Crystals that contain iridium: search for a set volume per atom

The target was a volume per atom of 13.767 Å³, within 0.400 Å³, among 10 crystals that contain iridium. Each candidate was calculated separately with r2SCAN in VASP.

The known values of mean atomic mass for the candidates were:

```
candidate  structure  mean atomic mass (u)
Sr2TiIrO6       I4/m                  51.1
IrAs2         P2_1/c                 114.0
IrSn4           Ccce                 133.4
Al3IrW          I4mm                  91.4
VIrSi2        Pmc2_1                  74.8
RhIrW2          Pmma                 165.7
LiIr6P4        P-6m2                 116.7
SrTiGaIr       F-43m                  99.4
AuIrTe2         R-3m                 161.1
IrRu3O8         C2/m                  52.0
```

For crystals that contain iridium, earlier results showed that the volume per atom was mostly larger where the mean atomic mass was higher. The search made use of this.

1. IrRu3O8 was calculated first and gave 10.507 Å³.
2. Since the value was below the target, the search moved to a higher mean atomic mass with VIrSi2, at 74.8 u, which gave 13.391 Å³.

With this result, the crystal that had been sought was found after two runs.